### A screen of crystals that contain germanium for a chosen minimum direct gap

This search looks among 9 crystals that contain germanium for one whose minimum direct gap equals 0.973 eV, within 0.050 eV. Candidates are calculated one after the other with PBE in GPAW 26.7.0.

The table below lists the volume per atom of each candidate, taken from earlier calculations.

\begin{tabular}{lr}
\hline
candidate & volume per atom (Å³) \\
\hline
GeTeO4 (Cmmm) & 12.2 \\
Sc2GeTe4 (I-4m2) & 29.2 \\
Si9Ge (Cm) & 20.8 \\
Ge2Sb2S5 (Cm) & 25.0 \\
HfIn2GeO7 (Cm) & 14.6 \\
SiGe (Pnma) & 22.0 \\
Ge2Sb2Te3Se2 (Cm) & 30.6 \\
Si7Ge (P-4m2) & 20.9 \\
SiGeSn2O8 (Imm2) & 10.7 \\
\hline
\end{tabular}

Previous results for crystals that contain germanium point to a common trend, in which candidates with a larger volume per atom mostly have a smaller minimum direct gap. This trend is used to pick the next candidate.

The first candidate is Sc2GeTe4, with a calculated minimum direct gap of 0.240 eV. To bring the value up, the next candidate should have a smaller volume per atom. The choice is SiGe, at 22.0 Å³, which gives 0.266 eV. Since the value is too low, a candidate with a smaller volume per atom is chosen next. This is HfIn2GeO7, whose volume per atom is 14.6 Å³, and its result is 2.398 eV. The last two results, joined by a straight line, meet the target at a volume per atom of about 19.5 Å³. Of the remaining crystals, Si9Ge (20.8 Å³) is closest. It gives 0.940 eV. With this result inside the tolerance, the crystal is identified, and the workflow stops after four runs.